For Ba3ZnP2S (P4/mmm), the maximum zone-centre phonon frequency without LO shift is to be brought to 406.8 cm⁻¹ within 0.7 cm⁻¹ by choosing the pressure. Runs use PBE in Quantum ESPRESSO. Calculations are limited to 0, 0.5, 1 and 1.5 GPa.

The search begins at 0 GPa, which gives 401.8 cm⁻¹.

0.5 GPa comes next and gives 406.9 cm⁻¹. The opening run, made at the end of the range, came out too low, which left only one direction to search.

The result is within the tolerance. The search is complete after two runs.

By interpolation, the setting for exactly 406.8 cm⁻¹ is about 0.490 GPa.